The goal is a lattice parameter a of 3.8452 Å for TiAlBi2O6 (P4/mmm), within 0.0040 Å. We look for the pressure that gives it. The runs use MACE-MPA-0 in MACE 0.3.16. Nothing between the listed points is computed. The available settings are 0, 3, 6 and 9 GPa.

We start at 9 GPa. The result is 3.8335 Å.

Right now we are too low. From physics, pressure usually shortens the lattice parameters. So the next run should use 3 GPa. That run gives 3.8731 Å.

A linear estimate from the last two points puts the target near 7.2 GPa. We run at 6 GPa, the closest available setting. That gives 3.8528 Å.

The target 3.8452 Å is between two neighbouring settings, 6 GPa and 9 GPa. Each result is outside the tolerance. The closer of the two is 6 GPa, which gives 3.8528 Å. If we connect the two results with a straight line, it reaches the target at about 7.2 GPa.